This entry follows a search through 14 crystals of space group F-43m for a density of 2.143 g/cm³, within 0.300 g/cm³. Each candidate is calculated in turn with MACE-MPA-0, using MACE.

The table below gives the known mean atomic mass of each candidate.

| candidate | mean atomic mass (u) |
|---|---|
| MgGaAgPt | 99 |
| HgCdTe2 | 142 |
| TiAlIrRu | 92 |
| Cr4InCuS8 | 46 |
| Ni2AuSn | 108 |
| TiSnO4 | 38 |
| MnCoRhGe | 72 |
| MgMnRh4O8 | 44 |
| Ta4InTe4Se4 | 128 |
| MgSc4ZnS8 | 38 |
| BaSrHfSnO6 | 62 |
| SrZrTiSnO6 | 44 |
| BaNaRePbO6 | 65 |
| TiNiWMo | 97 |

In earlier results for crystals of space group F-43m, the ones with a higher mean atomic mass have mostly had a higher density too. We use this to pick the next candidate. We start with MnCoRhGe, which gives 9.168 g/cm³. The result is above the target, so the next candidate should have a lower mean atomic mass. TiSnO4, with 38 u, comes out at 2.328 g/cm³. That matches the target of 2.143 g/cm³, so the search ends here.